Among 9 crystals of space group Pm, we looked for a crystal with a minimum direct gap of 1.393 eV, within 0.080 eV. Each candidate was calculated separately with PBEsol in the unnamed code.

The mean nearest-neighbour distance of each candidate was already known from earlier calculations and is listed below.

| candidate | mean nearest-neighbour distance (Å) |
|---|---|
| Si3Ge2PbN8 | 1.79 |
| YMgGaSnN4 | 2.04 |
| In4SeS3 | 2.54 |
| Ga2AsP | 2.38 |
| HfSiGe2O8 | 1.87 |
| Mg2ZnCdO4 | 1.99 |
| Li4Cd2SiGeO8 | 1.82 |
| Ga7BP8 | 2.23 |
| Li2SeC2SN2 | 1.50 |

We used a trend seen in earlier results for crystals of space group Pm: a larger mean nearest-neighbour distance mostly went with a smaller minimum direct gap.

The calculation for the first candidate, Ga7BP8, gave 0.918 eV. The value fell short of the target, so the search turned to a crystal with a smaller mean nearest-neighbour distance, Mg2ZnCdO4 at 1.99 Å. The result was 1.175 eV. A linear estimate from the last two results placed the target near a mean nearest-neighbour distance of 1.79 Å. The closest remaining candidate was Si3Ge2PbN8 (1.79 Å), which gave 1.357 eV. This was the crystal in question, found after three runs.